## ZrV2 (cubic Laves): the biaxial strain in the (001) plane needed for a target density of states near the Fermi level

The aim is the biaxial strain in the (001) plane at which the density of states near the Fermi level of ZrV2 (cubic Laves) comes to 2.048 states/eV per atom, within 0.006 states/eV per atom. The runs use r2SCAN in the unnamed code. Only the settings -2.4, -1.2, 0, +1.2 and +2.4 % can be computed.

Run one, at 0 %: 2.067 states/eV per atom.
This is too high, and a single run does not show which way to go. A second run at +1.2 % gives 2.075 states/eV per atom.
Drawing a straight line through the last two points puts the target near -2.9 %. At -2.4 %, the nearest available setting, the value is 1.957 states/eV per atom.
Since the target falls between the values at -2.4 % and 0 %, the run at -1.2 %, between them, comes next and gives 2.051 states/eV per atom.
With 2.051 states/eV per atom at -1.2 %, the target is met after four runs.
Between the runs, interpolation gives about -1.24 % for a value of exactly 2.048 states/eV per atom.

Each run mentioned above appears in the table below, earliest first.

```
strain (%),DOS within 0.2 eV of the Fermi level (states/eV per atom)
0,2.067
1.2,2.075
-2.4,1.957
-1.2,2.051
```